We have 13 crystals that contain arsenic and want the one whose minimum direct gap is 0.420 eV, within 0.100 eV. Each candidate gets its own vdW-DF-C09 calculation in SIESTA, one after another. Each candidate's volume per atom is already known from earlier calculations, and the table below lists them:

| candidate | structure | volume per atom (Å³) |
|---|---|---|
| GaBAs2 | R3m | 18.44 |
| LiScAs2O7 | C2 | 12.50 |
| Ba3SbAs | Pm-3m | 44.99 |
| GaIn2AsP2 | I-4m2 | 24.97 |
| Al6SbAsP4 | C222 | 22.62 |
| GaInAsP | Pmm2 | 24.63 |
| GaAlAs2 | R3m | 23.29 |
| Al7InAs3P5 | Cm | 22.40 |
| Ga7InAs3P5 | Cm | 22.31 |
| Al4SbAs3 | Amm2 | 24.81 |
| Ga6SbAsP4 | C222 | 22.43 |
| Li6NbAsO8 | P2 | 9.06 |
| GaAs | zinc blende | 23.26 |

What guides the choice is a trend in earlier results for crystals that contain arsenic: where the volume per atom is larger, the minimum direct gap is mostly smaller.

We start with LiScAs2O7, and its minimum direct gap comes out as 3.267 eV. We're above the target, so we pick Ba3SbAs, whose volume per atom of 44.99 Å³ is larger. That gives 0.244 eV. Since that is too low, GaIn2AsP2, with a smaller volume per atom of 24.97 Å³, is next. Result: 0.375 eV. With that result, close to 0.420 eV, this crystal is the one the search was looking for.